Target: a mean nearest-neighbour distance of 2.0673 Å for V2SiS2N2 (P-6m2), within 0.0010 Å. Parameter: biaxial strain in the (0001) plane. Method: MACE-MPA-0 in MACE. Calculations are available only at the following settings: -2.4, -1.6, -0.8 and 0 %.

A first calculation at −1.6 % yields 2.0516 Å. The last value is too low. Because stretching a crystal usually moves its atoms apart, the search moves to −0.8 %. The result there is 2.0593 Å. A straight line through the last two points meets the target at about +0.03 %, so the next run is at 0 %, the nearest available setting. It gives 2.0675 Å. The result is within the tolerance, so no further runs are needed. Total: three runs.

The table below gives the complete sequence of runs.

| strain (%) | mean nearest-neighbour distance (Å) |
|---|---|
| −1.6 | 2.0516 |
| −0.8 | 2.0593 |
| 0 | 2.0675 |